Among 12 crystals that contain aluminium, I searched for one with a formation energy of -0.60 eV/atom, to within 0.03 eV/atom, calculating candidates one by one with optB86b-vdW in VASP.

The mean nearest-neighbour distance of each candidate is known from earlier calculations:

\begin{tabular}{lrr}
\hline
candidate & structure & mean nearest-neighbour distance (Å) \\
\hline
AlAs & zinc blende & 2.472 \\
AlGa2Ag3S6 & P31m & 2.421 \\
Al3Cu2Sn & Fmm2 & 2.603 \\
AlMo & Cmme & 2.670 \\
Al5Cu & C2/m & 2.761 \\
Ta4Al3Ru & Im-3m & 2.765 \\
TiAlCoCu & Pmm2 & 2.414 \\
AlGa & Cmmm & 2.795 \\
AlRu7 & Fm-3m & 2.680 \\
Y2Sc5AlN8 & C222 & 2.233 \\
Ta2Al5Rh & P4/mmm & 2.730 \\
Ti4AlW2Sn & R-3m & 2.720 \\
\hline
\end{tabular}

In earlier results for crystals that contain aluminium, the mean nearest-neighbour distance and the formation energy mostly rise together, with a larger mean nearest-neighbour distance usually meaning a higher formation energy. This guides my choice. I start with Ti4AlW2Sn, which gives -0.23 eV/atom. Too high, so I move to a smaller mean nearest-neighbour distance and pick Al3Cu2Sn (2.603 Å). The result is -0.08 eV/atom. With Al3Cu2Sn the value went the wrong way, contrary to the rule of thumb. The mean nearest-neighbour distance alone does not decide it, and I go on. To bring the value down I go to a smaller mean nearest-neighbour distance: AlGa2Ag3S6 at 2.421 Å gives -0.60 eV/atom. That matches the target of -0.60 eV/atom, so the search ends here after three runs.